We look for a crystal with a band gap of 0.84 eV, within 0.09 eV, among 9 crystals of space group I-42d, calculating one candidate after another with HLE17 in VASP. Before any of these values were calculated, the structures were relaxed using r2SCAN.

The mean atomic mass of each candidate is already known, and is listed below.

| candidate | mean atomic mass (u) |
|---|---|
| AgBO2 | 37.67 |
| InCuSe2 | 84.08 |
| SnS2 | 60.94 |
| GeS2 | 45.58 |
| NaBO2 | 16.45 |
| AlAgS2 | 49.74 |
| LiGaSe2 | 58.65 |
| GaCuSe2 | 72.80 |
| AgGaS2 | 60.43 |

The choice is guided by what earlier results show for crystals of space group I-42d: those with a higher mean atomic mass mostly have a smaller band gap. Beginning with AlAgS2, we obtain a band gap of 3.14 eV. That is too high, so the next candidate should have a higher mean atomic mass: GaCuSe2, with 72.80 u. It gives 0.89 eV. This crystal is the one the search set out to find.